**Maximum zone-centre phonon frequency without LO shift among crystals of space group P3m1**

The aim is to identify, among 15 crystals of space group P3m1, a crystal whose maximum zone-centre phonon frequency without LO shift is 281 cm⁻¹ within 30 cm⁻¹. Calculations with PET-MAD-S 1.6 in UPET 0.3.1 are performed on one candidate at a time.

The table below lists the mean nearest-neighbour distance of every candidate, taken from earlier calculations.

| candidate | mean nearest-neighbour distance (Å) |
|---|---|
| Na2InBr2Cl | 2.9710 |
| Zn2AsI | 2.4755 |
| Ge5PbC6 | 1.9948 |
| AlIn2As2N | 2.2695 |
| SiPbP2 | 2.3596 |
| MgGeN2 | 1.8724 |
| Nb2Mo2CO3 | 2.2008 |
| Ti3Al2RuN2 | 2.2249 |
| ScGaAsN | 2.1194 |
| Sn5PbC6 | 2.1928 |
| Si5PbC6 | 1.9070 |
| SiGe5 | 2.4288 |
| Si6SnPb9 | 2.7281 |
| ZnCdTe2 | 2.6972 |
| InAgAuSn | 2.8136 |

Earlier results for crystals of space group P3m1 show that those with a larger mean nearest-neighbour distance mostly have a lower maximum zone-centre phonon frequency without LO shift, and this tendency guides the choice of candidates. For ZnCdTe2, the first candidate, the maximum zone-centre phonon frequency without LO shift is found to be 174 cm⁻¹. The value lies below the target. The next candidate is therefore SiGe5, with a smaller mean nearest-neighbour distance of 2.4288 Å, and its calculation yields 389 cm⁻¹. According to a straight line through the two most recent results, the target corresponds to a mean nearest-neighbour distance of about 2.5636 Å. The candidate closest to this value is Zn2AsI, with 2.4755 Å, and it produces 266 cm⁻¹. This crystal is therefore the one sought, and the search concludes.